We looked for the strain along [11-20] under uniaxial stress that brings the volume per atom of Sc2AlGaO6 (P-6m2) to 10.69 Å³, with a tolerance of 0.01 Å³, using PBEsol in Quantum ESPRESSO. The calculations could be done at -2.4, -1.2, 0, +1.2 and +2.4 % only.

The first run, at 0 %, gives 10.65 Å³. Our current value is too low. From physics we expect that stretching a crystal usually gives it more volume. Following that, we chose +2.4 %, and it gave 10.73 Å³.

A linear estimate based on the last two runs gives about +1.2 %. We ran +1.2 %, as close to that as possible, and obtained 10.69 Å³. This is close enough to 10.69 Å³, and we are done after three runs.